For Si4GeSn (I-4m2), the aim is a volume per atom of 22.562 Å³, within 0.060 Å³. The biaxial strain in the (001) plane is varied, and each setting is calculated with PBEsol in VASP. The accessible settings are limited to 0, +1.5, +3 and +4.5 %.

The initial run is made at +1.5 % and gives 22.956 Å³. The value so far is too high. It is known that stretching a crystal usually gives it more volume. The next run therefore uses 0 %, which gives 22.561 Å³. The target of 22.562 Å³ is thus met within the tolerance. The search ends after two runs.